**Finding the share of Mg replaced by Zn that gives Mg2SnO4 (Pbam) a chosen volume per atom**

At which share of Mg replaced by Zn does the volume per atom of Mg2SnO4 (Pbam) reach 12.02 Å³, within 0.03 Å³? Calculations with MACE-MPA-0 in MACE answer this. Calculations are available only at 0, 25, 50, 75 and 100 %.

The first run, at 50 %, gives 11.91 Å³. The result lies below the target, and one run cannot tell which way to move. Trying 25 % gives 11.61 Å³. Since the last step went the wrong way, 100 %, on the other side, comes next and gives 12.10 Å³. The runs at 50 % and 100 % lie on either side of the target. At 75 %, between them, the value is 12.02 Å³. That is close enough to 12.02 Å³. The search needed four runs in all.